This workflow looks for the biaxial strain in the (001) plane that brings the volume per atom of Sn4PbS5 (I4/mmm) to 25.46 Å³, with a tolerance of 0.07 Å³. The calculations use r2SCAN in VASP 6.6.1. Calculations are possible at -1.5, -0.75, 0, +0.75 and +1.5 %. Settings in between these values are not covered.

At 0 %, the first calculation gives 24.84 Å³. The current result is too low. Since stretching a crystal usually gives it more volume, the next setting is chosen on the side that corrects this, which is +1.5 %. It gives 25.50 Å³. The search is complete after two runs, because this value is within the tolerance.